Calculations with PBE in Quantum ESPRESSO serve to locate the share of Ga replaced by Al at which Ga2O3 (R-3c) reaches a band gap of 4.52 eV, within 0.20 eV. The available settings were limited to 0, 25, 50, 75 and 100 %.

The first run, at 50 %, gives 3.65 eV. This is too low, and one run does not show which way to go, so a second run is made at 100 %. It gives 5.91 eV.

A straight line through the last two runs reaches the target at about 69 %. The nearest available setting is 75 %, which gives 4.56 eV. Here the target of 4.52 eV is met within the tolerance, after three runs in total.